We search 12 crystals that contain barium for a formation energy of -0.91 eV/atom, allowing 0.10 eV/atom either way. One candidate at a time, the formation energy is calculated with PBE in VASP.

Earlier calculations provide the mean nearest-neighbour distance of every candidate, as listed here.

| candidate | mean nearest-neighbour distance (Å) |
|---|---|
| K2Ba3SrCa2 (R3m) | 4.205 |
| Ba2CaHf3O9 (P4/mmm) | 2.243 |
| Ba3SrSb2 (Immm) | 3.563 |
| BaSn2PbO6 (I-42m) | 2.223 |
| BaCr2As2 (I4/mmm) | 2.659 |
| BaCo2AsPO8 (R3) | 1.803 |
| Ba2Ti2SO5 (Pmm2) | 2.111 |
| BaSrZr2O6 (I4mm) | 2.234 |
| BaFeHgAs2 (I-4m2) | 2.829 |
| BaReO3 (P6_3/mmc) | 2.209 |
| BaTiSnPbO6 (Aem2) | 2.063 |
| BaAl4 (I4/mmm) | 2.873 |

We can use what earlier results tell us about crystals that contain barium. In these, the ones with a larger mean nearest-neighbour distance mostly also have a higher formation energy, and this steers the search.

The first candidate is BaSrZr2O6, and its formation energy comes out at -3.30 eV/atom. Too low. The next candidate should have a larger mean nearest-neighbour distance, so we pick Ba3SrSb2, with 3.563 Å, and get -0.87 eV/atom. This crystal matches the target of -0.91 eV/atom, so the search ends after two runs.